Problem: at which pressure does the volume per atom of InAgSi2O6 (I-42m) reach 8.81 Å³, to within 0.03 Å³? This is answered by calculations with SevenNet-l3i5+D3(BJ) in SevenNet. We may carry out runs at 0, 4, 8 and 12 GPa and at no intermediate or additional settings.

Run 1 at 0 GPa: 9.18 Å³.

The value so far is too high. Since pressure lowers the volume per atom, the next setting to try is 8 GPa, which gives 8.89 Å³.

A straight line through the two latest results meets the target near 10.2 GPa, so the next run is at 12 GPa: 8.76 Å³.

Between the neighbouring settings 8 GPa and 12 GPa the result passes 8.81 Å³, but neither comes within the tolerance. The best available is 12 GPa, giving 8.76 Å³. Drawing a straight line between the two results, the target would be reached at about 10.5 GPa.